Among 11 crystals of space group Cm, we look for one with a maximum atomic spin moment of 1.871 μB, within 0.100 μB. The maximum atomic spin moment is calculated for one candidate at a time with PBEsol in SIESTA 5.4.2.

Here is the mean nearest-neighbour distance for each candidate, as found in earlier calculations.

| candidate | mean nearest-neighbour distance (Å) |
|---|---|
| Ta2MnFeO8 | 1.8946 |
| MnZnCd2S4 | 2.3948 |
| Mn2CuAsSe4 | 2.4360 |
| CoCu4Ag | 2.5221 |
| MnZnS2 | 2.3193 |
| Li2Mn3Te4 | 2.7215 |
| Mn2CuBiSe4 | 2.4806 |
| VW2MoO10 | 1.8809 |
| Mn2CuSbSe4 | 2.4679 |
| TiTa2VO8 | 1.8923 |
| MnZnCd2Te4 | 2.7053 |

Earlier results for crystals of space group Cm show that those with a larger mean nearest-neighbour distance mostly have a larger maximum atomic spin moment as well. This trend guides the choice among the candidates.

The calculation for Mn2CuBiSe4, the first candidate, gives 4.157 μB. This is too high, so the next candidate should have a smaller mean nearest-neighbour distance: Ta2MnFeO8, with 1.8946 Å. It gives 3.855 μB. To bring the value down toward the target, we take VW2MoO10, with a smaller mean nearest-neighbour distance of 1.8809 Å. Its result is 0.771 μB. To bring the value up toward the target, we take TiTa2VO8, with a larger mean nearest-neighbour distance of 1.8923 Å. Its result is 1.927 μB. That result lies within the tolerance, which makes this crystal the one being sought. The search ends after four runs.